# Finding a target minimum direct gap in crystals of two elements

Goal: among 10 crystals of two elements, find one whose minimum direct gap is 0.76 eV within 0.10 eV. Calculations use SCAN in VASP, one crystal at a time. All crystal structures had been relaxed with PBE before these calculations.

For all candidates, the mean atomic mass is known in advance:

```
candidate    structure  mean atomic mass (u)
TeSe2         P4_32_12                  95.2
Si3N4           P6_3/m                  20.0
FeTe2             Pnnm                 103.7
AgTe              Pnma                 117.7
TiO2            rutile                  26.6
MnS          NiAs type                  43.5
Si3Ge             Pmma                  39.2
SiSn       zinc blende                  73.4
BP         zinc blende                  20.9
Si5Ge             Imm2                  35.5
```

Earlier results show a trend for crystals of two elements. A higher mean atomic mass usually comes with a smaller minimum direct gap. We choose candidates with this in mind.

First candidate: Si3N4, with 5.09 eV. The value is above the target. We move to a higher mean atomic mass and try AgTe (117.7 u), which gives 0.41 eV. A line through the last two points suggests a mean atomic mass of roughly 110.4 u. Among those left, FeTe2 is closest at 103.7 u and gives 0.78 eV. This crystal is the one we were looking for.